Which of 16 films with (110) faces has an electron affinity of 4.861 eV, within 0.100 eV? We calculate the electron affinity with HSE06@PBE in GPAW, one candidate at a time. The atomic positions and cell shapes were relaxed with PBE first.

For each candidate, the band gap is known from earlier calculations, as shown in the table.

```
candidate,crystal structure,film,band gap (eV)
KCl(110),CsCl type,8.1 Å,5.359
HfGeTe4(110),Cmc2_1,7.7 Å,0.983
Na2LiGaAs2(110),Cmce,4.6 Å,1.409
CsI(110),CsCl type,9.9 Å,4.153
BN(110),zinc blende,12.8 Å,3.986
Mg2ZnCdO4(110),P4mm,4.4 Å,2.769
NbNO(110),I4_1md,5.6 Å,3.329
MgZnTe2(110),Pmc2_1,3.9 Å,3.219
CdS(110),zinc blende,16.8 Å,2.178
In5Sb3P2(110),–,"12 Å, P at the surface",0.552
SiC(110),zinc blende,"6.2 Å, H-capped",3.448
SnS2(110),Fd-3m,10.5 Å,1.738
SnPbO2(110),Imma,5.9 Å,1.872
ZnS(110),zinc blende,7.7 Å,3.519
Li2O(110),antifluorite,14.7 Å,4.864
ZnSe2(110),Pa-3,6.7 Å,1.572
```

For films with (110) faces, a larger band gap mostly goes with a smaller electron affinity, according to earlier results. This helps us decide which candidate to try. Our first run is for CdS(110), which gives 4.481 eV. The result is below the target. We therefore pick a crystal with a smaller band gap, SnS2(110) (1.738 eV), and get 4.906 eV. We are within the tolerance now, so the search stops here with this crystal after two runs.